## Thickness of a film with (110) faces as a route to a target surface energy in BeCo2Si (Heusler)

This search looks for the thickness of a film with (110) faces at which the surface energy of BeCo2Si (Heusler) equals 2.69 J/m², to within 0.01 J/m². All runs are done with PBEsol in Quantum ESPRESSO. Runs can only be done at 3.8, 5.6, 7.5 and 9.4 Å.

The search starts at 7.5 Å. The result is 2.66 J/m². The value is too low. With only one run the direction is unknown, so the next run is at 9.4 Å. It gives 2.64 J/m². The value moved in the wrong direction. A run on the opposite side, at 3.8 Å, gives 2.80 J/m². The results at 3.8 Å and 7.5 Å bracket the target. The next run is at 5.6 Å, in between, and gives 2.69 J/m². This is within the tolerance. The search is complete.